The question is at which share of Si replaced by Sn the density of MgSiN2 (P3m1) reaches 4.935 g/cm³, within 0.090 g/cm³. Calculations with MACE-MPA-0 in MACE answer it. Runs are possible only at the following settings: 0, 25, 50, 75 and 100 %.

A first run at 0 % gives 3.026 g/cm³. Step one took the extreme setting. The value came out too low. This leaves settings on a single side. 50 % is chosen next. The result is 4.108 g/cm³. Moving on in the same direction, the next run is at 75 %. The result is 4.558 g/cm³. A linear estimate from the last two runs gives about 96 %. The closest setting available is 100 %. The run there gives 4.896 g/cm³. This value is within the tolerance around the target of 4.935 g/cm³. The search is complete after four runs.